## CdS (wurtzite): band gap controlled by biaxial strain in the (11-20) plane

This entry determines the biaxial strain in the (11-20) plane at which the band gap of CdS (wurtzite) reaches 1.433 eV, within 0.020 eV, using rSCAN calculations in Quantum ESPRESSO 7.5. Structural relaxation preceded these calculations and was done with PBEsol. The data cover the settings -2.4, -1.2, 0, +1.2 and +2.4 % and no others.

At 0 %, the starting point, the result is 1.495 eV.

This is too high. A single run does not show which way to go, so a second run is made at +2.4 %. It gives 1.288 eV.

On a straight line through the previous two results the target falls at about +0.7 %. Running at +1.2 %, the nearest setting, gives 1.397 eV.

Settings 0 % and +1.2 % sit next to each other, and their results enclose 1.433 eV without either falling within the tolerance. Closest is +1.2 %, giving 1.397 eV. A linear estimate puts the target at about +0.8 %.

In the table that follows, each run is given in the order it was carried out.

```
strain (%)	band gap (eV)
0	1.495
2.4	1.288
1.2	1.397
```